## Crystals that contain barium: a search by formation energy

Among 12 crystals that contain barium, which one has a formation energy of −1.1727 eV/atom, within 0.1000 eV/atom? Calculations with PBEsol in the unnamed code check one candidate at a time.

The mean nearest-neighbour distance of every candidate is known from earlier calculations. Here they are.

| candidate | mean nearest-neighbour distance (Å) |
|---|---|
| BaReF6 (R-3m) | 2.060 |
| BaZrFe2O6 (P4/mmm) | 2.009 |
| Ba8As4H2O (I4/mmm) | 2.800 |
| Ba4Mg2In2Si3Ge (Fmm2) | 2.942 |
| Ba3Bi2O6 (I4/mmm) | 2.306 |
| BaTaS3 (P6_3/mmc) | 2.654 |
| Ba2SrF6 (P-3m1) | 2.560 |
| BaGa2 (P4/nmm) | 2.919 |
| Ba2LaTaO6 (R-3) | 2.171 |
| Ba2Ag2O3 (C2/m) | 2.139 |
| BaTiAl2O6 (R32) | 1.920 |
| BaAs (P-6m2) | 2.965 |

For crystals that contain barium, those with a larger mean nearest-neighbour distance mostly have a higher formation energy. This guides the choice.

We begin with Ba2Ag2O3 and get −1.5367 eV/atom. The result is below the target. We pick a crystal with a larger mean nearest-neighbour distance. This is Ba3Bi2O6, at 2.306 Å. It gives −2.0671 eV/atom. The result for Ba3Bi2O6 moved away from the target. This goes against the rule of thumb. So the mean nearest-neighbour distance is not all that counts. The search goes on. With the result too low, BaTaS3 follows, having a larger mean nearest-neighbour distance of 2.654 Å. It gives −1.5806 eV/atom. A straight line through the last two results puts the target at a mean nearest-neighbour distance of about 2.946 Å. Of those left, Ba4Mg2In2Si3Ge comes nearest, with 2.942 Å. It gives −0.3881 eV/atom. Linear estimate for the mean nearest-neighbour distance: about 2.753 Å. Nearest remaining candidate: Ba8As4H2O, with 2.800 Å. Result: −1.2024 eV/atom. This crystal fits. The search stops here.